### Search over share of Ge replaced by Ti for a target bulk modulus of Ge2N2O (Cmc2_1)

This search looks for the share of Ge replaced by Ti that gives Ge2N2O (Cmc2_1) a bulk modulus of 91 GPa ± 1 GPa. The runs are made with PBEsol in the unnamed plane-wave code. The available settings are limited to 25, 50, 75 and 100 %.

The first run is at 50 % and gives 83 GPa.

The value is below the target. With one point the direction is unknown. A second run at 75 % gives 91 GPa.

This is within the tolerance. The search ends.